# The lattice parameter a of SrGeO3 (R32) as a function of pressure

At which pressure does the lattice parameter a of SrGeO3 (R32) reach 5.4476 Å, within 0.0100 Å? We answered this with calculations using rigid-ion Morse in LAMMPS. Calculations are available only at 0, 5, 10, 15 and 20 GPa, so the answer is limited to these settings.

At 0 GPa, the starting point, the result is 5.6114 Å. It is known that pressure usually shortens the lattice parameters. As the value so far is too high, the search turned to 5 GPa, where the result was 5.5476 Å. From a straight line through the two latest points, the target should lie at about 12.8 GPa. The closest setting, 15 GPa, gives 5.4457 Å. With this the target of 5.4476 Å is met within the tolerance, and the search is complete.